PET-MAD-S 1.6 calculations in UPET are used to find at which share of In replaced by Al the Debye temperature of In5Sb2P3 (Cm) equals 345.7 K, within 5.0 K. Calculations can be carried out only at the following settings: 40, 60, 80 and 100 %.

The first run, at 100 %, gives 390.1 K. With the first run at the end of the available range and its result too high, all remaining candidates lie on one side. 60 % is tried next and gives 307.9 K. Next, a linear estimate through the last two runs gives about 78 %, so the run is made at 80 %, the nearest available. It gives 344.4 K. This meets the target of 345.7 K within the tolerance, and no further runs are needed after three runs.